# Selecting a crystal with a target formation energy from crystals that contain hafnium

Which of 13 crystals that contain hafnium reaches a formation energy of -0.49 eV/atom, within 0.10 eV/atom? To answer this, the formation energy is calculated with PBEsol in GPAW 26.7.0, one candidate after another.

The mean atomic mass of each candidate is already known and is listed in the table below.

| candidate | structure | mean atomic mass (u) |
|---|---|---|
| Hf3Ti2MoN6 | Pm | 68 |
| Zr2HfTaO8 | P-4m2 | 56 |
| Hf2BC | R-3m | 95 |
| SrHfS3 | P4mm | 72 |
| HfFeCoNi | P4mm | 88 |
| Sr2HfTiO6 | P4/mcc | 50 |
| HfSnSe4 | I4_1/a | 102 |
| HfMoB4 | Pmmm | 53 |
| Zr2HfGeO8 | Amm2 | 47 |
| SrHfO3 | I4/mcm | 63 |
| Hf4ZnAl6Ag | C2/m | 87 |
| HfW3Si5 | Cm | 97 |
| HfCoNi2Si4 | Pm | 58 |

For crystals that contain hafnium, earlier results indicate that a higher mean atomic mass mostly comes with a higher formation energy. This relation is used to direct the search.

The first candidate is Hf3Ti2MoN6, and its formation energy is calculated to be -1.63 eV/atom. Since this is too low, a crystal with a higher mean atomic mass is taken next: Hf4ZnAl6Ag, with a mean atomic mass of 87 u, which gives -0.42 eV/atom. This is accordingly the crystal that the search set out to find.